Finding the strain along [0001] under uniaxial stress that gives La2Lu2Y2O9 (P3m1) a chosen transverse strain

The question is at which strain along [0001] under uniaxial stress the transverse strain of La2Lu2Y2O9 (P3m1) reaches 0.67 %, within 0.06 %. We answer it with MACE-MPA-0 calculations in MACE. Keep in mind that calculations are possible at -2.4, -1.2, +1.2 and +2.4 % and at no other settings.

We begin with −1.2 %, which yields 0.33 %. Known from physics: a crystal that is stretched in one direction usually shrinks across it. With the current value too low, the search moves to −2.4 % and obtains 0.67 %. With this, the target of 0.67 % is met within the tolerance, and the search stops.